**The volume per atom of crystals of space group Pm: locating a crystal with a wanted value**

The task is to find which of 12 crystals of space group Pm has a volume per atom of 12.574 Å³, within 0.800 Å³. For this, the volume per atom of one candidate after another is calculated with optB88-vdW, using CP2K.

The following table lists the mean atomic mass of each candidate, which is already known.

| candidate | mean atomic mass (u) |
|---|---|
| AlGaIn2P4 | 56 |
| AlB7P2N6 | 16 |
| TaPtTe2Se2 | 132 |
| Ni2PdPtSiGe3 | 83 |
| Cd3HgTe4 | 131 |
| GeSn5N8 | 56 |
| AlGaIn2N4 | 48 |
| AlGaIn2As4 | 78 |
| ScTaS6 | 52 |
| V3WTe7Se | 109 |
| AlGaIn2Sb4 | 102 |
| GaIn3Se4 | 91 |

Among crystals of space group Pm, a higher mean atomic mass has mostly been found together with a larger volume per atom in earlier results. The search is guided by this rule.

First, ScTaS6 is calculated, and a value of 19.679 Å³ is found. This result is too high, so a crystal with a lower mean atomic mass is chosen next: AlB7P2N6, whose mean atomic mass is 16 u. It gives 12.115 Å³. The crystal that was sought has thus been found.